### Which strain along [11-20] under uniaxial stress gives ZrRuN2 (R-3m) the required uniaxial stress

PBEsol calculations in Quantum ESPRESSO 7.5 locate the strain along [11-20] under uniaxial stress that gives ZrRuN2 (R-3m) a uniaxial stress of 14.168 GPa, within 1.000 GPa. The setup permits calculations at -3, -1.5, +1.5 and +3 % and at no other settings.

A first calculation at -3 % returns -14.720 GPa. The current result is too low, and more stretching needs more tensile stress. The search therefore tries +1.5 % next and obtains 7.148 GPa. A straight line through the last two runs reaches the target at about +2.9 %. The nearest available setting is +3 %, which gives 14.023 GPa. That result meets the tolerance, and the search ends after three runs.